## Setting the mean nearest-neighbour distance of Al7GaP4N4 (Pm) by pressure

This search determines the pressure that brings the mean nearest-neighbour distance of Al7GaP4N4 (Pm) to 2.0489 Å (tolerance 0.0010 Å). Each run is a PBEsol calculation in VASP 6.6.1. Runs are available only at 0, 2, 4 and 6 GPa.

At 2 GPa, the starting point, the result is 2.0404 Å. The result so far is too low. Since pressure usually brings the atoms closer together, the next run uses 0 GPa, which gives 2.0496 Å. The search is complete after two runs, since this value is within the tolerance. Linear interpolation between the runs places the exact value of 2.0489 Å at about 0.15 GPa.